To establish the strain along [001] under uniaxial stress that gives HfTiCN (Pm) a density of 9.43 g/cm³ (tolerance 0.01 g/cm³), a series of MACE-MPA-0 calculations was performed with MACE. Runs are available at -0.8, 0, +0.8 and +1.6 % and at no other settings.

We began at 0 %, which yielded 9.48 g/cm³.

The value obtained so far was too high. Since stretching a crystal usually lowers its density, the next run used +1.6 %, which gave 9.39 g/cm³.

A linear estimate based on the last two runs places the target near +0.89 %. We therefore calculated at +0.8 %, the closest available setting, and obtained 9.43 g/cm³.

The result is within the tolerance, and no further runs were needed. In total the search took three runs.

The following table gathers every run mentioned in this section, arranged in the order in which each was made.

| strain (%) | density (g/cm³) |
|---|---|
| 0 | 9.48 |
| 1.6 | 9.39 |
| 0.8 | 9.43 |